### Finding the strain along [110] under uniaxial stress that gives Fe2CoNi (P4mm) a chosen mean nearest-neighbour distance

The question is this. At which strain along [110] under uniaxial stress does the mean nearest-neighbour distance of Fe2CoNi (P4mm) reach 2.4125 Å, within 0.0006 Å? We answer it with calculations using PBEsol in VASP 6.6.1. Only a fixed set of settings can be run: 0, +1.5, +3 and +4.5 %.

A first calculation at 0 % gives 2.4239 Å. The first setting tried was the outermost one available. The value it produced was too high. Only one direction is left open. The next run uses +1.5 % and returns 2.4202 Å. A straight line through the last two runs reaches the target at about +4.6 %. The nearest available setting is +4.5 %, which gives 2.4127 Å. That is close enough to 2.4125 Å, and we can stop here.

The table below lists every run described above, in the order in which it was made.

<table>
<tr><th>strain (%)</th><th>mean nearest-neighbour distance (Å)</th></tr>
<tr><td>0</td><td>2.4239</td></tr>
<tr><td>1.5</td><td>2.4202</td></tr>
<tr><td>4.5</td><td>2.4127</td></tr>
</table>